# Searching crystals of space group Im-3m that contain gallium for a target bulk modulus

Search over 8 crystals of space group Im-3m that contain gallium for a bulk modulus of 49.21 GPa, within 4.00 GPa. One PET-OMat-S calculation per candidate, run in UPET 0.3.1.

The candidates and their formation energies, as found in earlier calculations, are as follows.

```
candidate,formation energy (eV/atom)
AlGa3Co4,-0.354
Ga4FeIr3,-0.306
MnGa4Ir3,-0.291
Ga4NiIr3,-0.350
GaNi4Ge3,-0.135
Ga4Fe,-0.124
Al3GaCo4,-0.524
HfGa4,0.097
```

In earlier results for crystals of space group Im-3m that contain gallium, formation energy and bulk modulus mostly move in opposite directions: a higher formation energy goes with a lower bulk modulus. The next candidate is chosen on that basis.

Al3GaCo4 is calculated first and gives 174.84 GPa. The result is too high. Moving to a higher formation energy, Ga4Fe at −0.124 eV/atom gives 87.72 GPa. From the last two results on a straight line, the target lies at about 0.053 eV/atom in formation energy. The run on HfGa4 (0.097 eV/atom) gives 47.67 GPa. The result is close enough to 49.21 GPa, and the search ends with this crystal.